# Target elastic constant C12 within a set of crystals that contain selenium

Using VASP with PBE+D3(BJ), the elastic constant C12 is calculated for candidates from 11 crystals that contain selenium, one at a time, until one reaches 23 GPa within 1 GPa. Earlier calculations give the following values of volume per atom for the candidates.

```
candidate,structure,volume per atom (Å³)
SnSeS,R3m,22.6
Ga2TeSe,P6_3mc,27.2
Bi4Te3Se3,R-3m,30.8
Bi2Te2Se,R3m,31.6
Al2SeS,R3m,22.9
Mo2Se3S,P-3m1,19.1
MgAl2Se2S2,R-3m,22.1
ZnSe,wurtzite,22.7
Hf2TeSe3,P-3m1,25.2
NbWSe2S2,P3m1,19.2
In4SeS3,P3m1,27.1
```

For crystals that contain selenium, previous results indicate that the elastic constant C12 is mostly lower where the volume per atom is larger, and the search makes use of this. The first candidate is ZnSe, whose elastic constant C12 comes out at 49 GPa. The result lies above the target. The next choice, Bi2Te2Se, has a larger volume per atom of 31.6 Å³ and gives 21 GPa. A straight line through the two most recent results gives an estimated volume per atom of 31.0 Å³ for the target. Bi4Te3Se3, whose volume per atom of 30.8 Å³ is the nearest available, gives 22 GPa. That matches the target of 23 GPa to within tolerance, so this crystal is the one sought, found after three runs.